For TaNbO4 (Cmmm), the pressure giving a density of 8.264 g/cm³, with a tolerance of 0.020 g/cm³, was searched for. The calculations were carried out at the LDA level using VASP. Calculations can be performed only at the following settings: 0, 4, 8 and 12 GPa.

A first calculation was made at 0 GPa, yielding 8.037 g/cm³. A value that is too low has been obtained up to this point. Since pressure raises the density, the setting 4 GPa is selected next, and the result is 8.152 g/cm³. The last two results, joined by a straight line, place the target at about 7.9 GPa. At 8 GPa, the nearest setting available, 8.262 g/cm³ was obtained. This lies within the tolerance, and the search is ended.